Target: Young's modulus of HfSiC2 (P-4m2) equal to 125.53 GPa, tolerance 1.00 GPa. Variable: biaxial strain in the (001) plane. Method: PBEsol. Program: Quantum ESPRESSO. Runs are available only at the following settings: -0.75, 0, +0.75 and +1.5 %.

First run: setting 0 %, result 108.31 GPa. The value is too low, and the direction of change is not yet known. A second run at +0.75 % gives 118.04 GPa.

From a linear estimate the target lies at about +1.33 %. At +1.5 %, the nearest available setting, the value is 125.36 GPa. This meets the target within the tolerance, which concludes the search.